## Screening point defects in crystals that contain molybdenum for a given change in volume per atom

The aim is to find, among 10 point defects in crystals that contain molybdenum, one with a change in volume per atom of 3.32 % (tolerance 0.07 %). Each candidate is calculated in turn with r2SCAN+rVV10 in the unnamed plane-wave code. Each candidate's distance to the site's neighbours, from earlier calculations:

```
candidate   crystal structure                      defect  mean distance to neighbours (Å)
Mo4Te4Se3S               P3m1  Fe-doped, cell of 48 atoms                             2.65
Nb4WMo3                P4/mmm  Mn-doped, cell of 32 atoms                             2.74
WMo3Te8                 P-6m2  Sb-doped, cell of 36 atoms                             2.73
Al5Mo                    R-3c  As-doped, cell of 48 atoms                             2.79
WMoSe2S2                P-6m2  Bi-doped, cell of 24 atoms                             2.85
Mo3Se4                    R-3   W-doped, cell of 28 atoms                             2.64
TaMoSe4                 P-6m2   I-doped, cell of 24 atoms                             2.76
TaWMo2N4                P-6m2  Mn-doped, cell of 32 atoms                             2.24
WMoTeSe3                   Cm  Sb-doped, cell of 24 atoms                             2.75
WMoSeS3                  P3m1  Re-doped, cell of 24 atoms                             2.39
```

Following earlier results for point defects in crystals that contain molybdenum, in which a larger distance to the site's neighbours mostly came with a larger change in volume per atom, the choice is made accordingly. The first candidate is I-doped TaMoSe4, with a change in volume per atom of 0.40 %. Since the value is too low, we pick Bi-doped WMoSe2S2 with its larger distance to the site's neighbours (2.85 Å) and obtain 3.36 %. That matches 3.32 % within tolerance, and this crystal is the one looked for, found after two runs.